Using SevenNet with SevenNet-l3i5+D3(BJ), the search determines the pressure at which the density of Zr3HfS8 (P-42m) equals 4.88 g/cm³, within a tolerance of 0.01 g/cm³. Runs are possible only at the following settings: 0, 1.5, 3 and 6 GPa.

The search begins at 0 GPa, where the calculation gives 4.78 g/cm³. It is known that pressure raises the density. With the value so far too low, the workflow continues on the side this indicates and calculates 1.5 GPa, which yields 4.88 g/cm³. Since the result falls inside the tolerance, the search is complete after two runs.